Consider 15 crystals with the Heusler structure. Using MACE-MPA-0 in MACE, we calculate the minimum optical phonon frequency candidate by candidate until one reaches 157 cm⁻¹ within 6 cm⁻¹.

Earlier calculations give the mean nearest-neighbour distance of each candidate, as listed in the table below.

| candidate | mean nearest-neighbour distance (Å) |
|---|---|
| TiNbAl2 | 2.802 |
| NbAlMo2 | 2.764 |
| VAlOs2 | 2.606 |
| NbAlOs2 | 2.692 |
| MgAlIr2 | 2.649 |
| LiGa2Pt | 2.665 |
| TiAlRu2 | 2.645 |
| Sr2AuAs | 3.325 |
| FeRu2Si | 2.563 |
| Al2NiW | 2.597 |
| MnCo2Pb | 2.660 |
| LiAl2Ni | 2.539 |
| TaAl2Ni | 2.643 |
| CsNa2Bi | 3.583 |
| LiZn2Ru | 2.618 |

For crystals with the Heusler structure, earlier results indicate that mean nearest-neighbour distance and minimum optical phonon frequency mostly run against each other. A larger mean nearest-neighbour distance tends to mean a smaller value of minimum optical phonon frequency, and we let this steer the search. The first candidate is LiGa2Pt, and its minimum optical phonon frequency comes out as 119 cm⁻¹. That falls short, so we pick a candidate with a smaller mean nearest-neighbour distance, namely LiAl2Ni (2.539 Å), which yields 206 cm⁻¹. From a linear estimate through the last two results, the target should lie at a mean nearest-neighbour distance near 2.610 Å. Of the candidates still open, VAlOs2 at 2.606 Å is nearest. It gives 159 cm⁻¹. We have therefore found the crystal we were looking for, after three runs in total.